## Selecting from crystals of space group R-3m that contain nitrogen by band gap

This search goes through 10 crystals of space group R-3m that contain nitrogen, calculating the band gap of each in turn with MS2 in VASP 6.6.1, until one reaches 2.64 eV within 0.10 eV. Geometries come from an earlier relaxation with PBEsol. Each candidate's mean atomic mass is known in advance and listed below.

```json
[
  {"candidate": "MgSiN2", "mean atomic mass (u)": 20.10},
  {"candidate": "Nb2CN", "mean atomic mass (u)": 52.96},
  {"candidate": "GaBiN2", "mean atomic mass (u)": 76.68},
  {"candidate": "ScGaN2", "mean atomic mass (u)": 35.67},
  {"candidate": "Y2AlIn2N5", "mean atomic mass (u)": 50.45},
  {"candidate": "YGaN2", "mean atomic mass (u)": 46.66},
  {"candidate": "Hf5CN4", "mean atomic mass (u)": 96.05},
  {"candidate": "Hf3V2N5", "mean atomic mass (u)": 70.74},
  {"candidate": "ScAlN2", "mean atomic mass (u)": 24.99},
  {"candidate": "Y2GaIn2N5", "mean atomic mass (u)": 54.72}
]
```

Earlier results for crystals of space group R-3m that contain nitrogen show that those with a higher mean atomic mass mostly have a smaller band gap. This guides the choice.

Starting with Hf3V2N5 gives 0.00 eV. Below target, so the search moves to a lower mean atomic mass: ScAlN2 at 24.99 u gives 1.12 eV. Since the result falls short of the target, MgSiN2 follows, with a lower mean atomic mass of 20.10 u, and yields 4.89 eV. After three runs, the search ends with no crystal found. The rule behind the search, together with the results obtained, places the wanted mean atomic mass between 20.10 u and 24.99 u. None of the remaining untried candidates lies there. Closest: ScAlN2, with 1.12 eV.